Al2O3 (R-3c): mean nearest-neighbour distance as a function of biaxial strain in the (0001) plane

Calculations with PET-OMAD-S+D3(BJ), performed in UPET 0.3.1, were used to establish at which biaxial strain in the (0001) plane the mean nearest-neighbour distance of Al2O3 (R-3c) came to 1.8330 Å within a tolerance of 0.0010 Å. Only the settings -2.25, -1.5, -0.75 and 0 % were accessible to the calculations.

At 0 %, the initial calculation yielded 1.8529 Å. The current value was too high, and because stretching a crystal usually moves its atoms apart, the search turned to the side this implied. At -1.5 % the result was 1.8375 Å. A straight line through the last two results reached the target at about -1.94 %. The nearest available setting was -2.25 %, which gave 1.8303 Å. Although the settings -2.25 % and -1.5 % were neighbours whose results enclosed the target of 1.8330 Å, neither result fell within the tolerance. The nearest value, 1.8303 Å, came from -2.25 %. A linear estimate between the two put the target at about -1.97 %.